Li2O (antifluorite): the biaxial strain in the (110) plane required for a specified band gap

We searched for the biaxial strain in the (110) plane that brought the band gap of Li2O (antifluorite) to 7.27 eV, within 0.01 eV, using G0W0@PBE calculations performed with VASP. These calculations were performed on structures previously relaxed with PBEsol. The grid of settings comprised 0, +1.2, +2.4 and +3.6 % only.

Starting at 0 %, we obtained 7.36 eV. A value that was too high came from the first run, which used an extreme setting. The remaining settings all lay on one side, so +2.4 % was taken next, with a result of 7.17 eV. From the last two points, a linear estimate put the target at roughly +1.1 %. The closest setting, +1.2 %, was used next and gave 7.27 eV. With this result inside the tolerance, the search ended.